## Mean nearest-neighbour distance of AlGe2SbS5 (single layer) as a function of biaxial strain in its plane

We want the biaxial strain in its plane at which AlGe2SbS5 (single layer) has a mean nearest-neighbour distance of 2.582 Å, with a tolerance of 0.002 Å. Each run is a PBEsol calculation in VASP. Runs can be done at -1.6, -0.8, 0, +0.8 and +1.6 %, and at no other setting.

Run 1 is at 0 % and gives 2.576 Å.

The next run uses +0.8 % and gives 2.583 Å. This choice follows from two facts: the value so far is too low, and stretching a crystal usually moves its atoms apart. The result meets the target of 2.582 Å within the tolerance. The search stops here.